Among 11 sheets that contain hafnium, one with a band gap of 0.98 eV, within 0.04 eV, is sought. Candidates are calculated one at a time with PBE in VASP.

The following values of mean nearest-neighbour distance for the candidates come from earlier calculations.

| candidate | mean nearest-neighbour distance (Å) |
|---|---|
| HfWSeS3 | 2.48 |
| ZrHfSn2Se8 | 2.71 |
| HfSnTeSe2S | 2.66 |
| ZrHf2SeS5 | 2.56 |
| HfPt2S6 | 2.43 |
| HfNb2MoSe4S4 | 2.52 |
| Hf3GeSe6S2 | 2.60 |
| HfSn3Te2Se2S4 | 2.64 |
| HfMoSnS6 | 2.47 |
| Hf4Se5S3 | 2.60 |
| ZrHf2PtS8 | 2.49 |

Among sheets that contain hafnium, a larger mean nearest-neighbour distance mostly goes with a smaller band gap, according to earlier results. The choice of candidate follows this. The first calculation, for ZrHfSn2Se8, gives 0.00 eV. That lies below the target. Choosing a smaller mean nearest-neighbour distance leads to ZrHf2SeS5, at 2.56 Å, which gives 1.00 eV. Its result matches the target of 0.98 eV within the tolerance, and the search stops after two runs.